### Tuning the density of states near the Fermi level of WMoSi2Ge2 (Cmmm) by changing the thickness of a film with (010) faces

Suppose we need the density of states near the Fermi level of WMoSi2Ge2 (Cmmm) to be 0.431 states/eV per atom, to within 0.006 states/eV per atom. At which thickness of a film with (010) faces does that happen? Calculations with PBE in Quantum ESPRESSO can tell us. For this question, the allowed settings are 4, 8.1, 12.1 and 16.2 Å. A run at any other setting is not possible.

The first calculation, at 8.1 Å, gives 0.446 states/eV per atom.
That is too high. With only one run, we do not yet know which way to go, so a second run is made at 16.2 Å. It gives 0.354 states/eV per atom.
The runs at 8.1 Å and 16.2 Å enclose the target, so we try 12.1 Å between them. The result is 0.431 states/eV per atom.
This result is close enough to the target of 0.431 states/eV per atom, and the search stops here after three runs.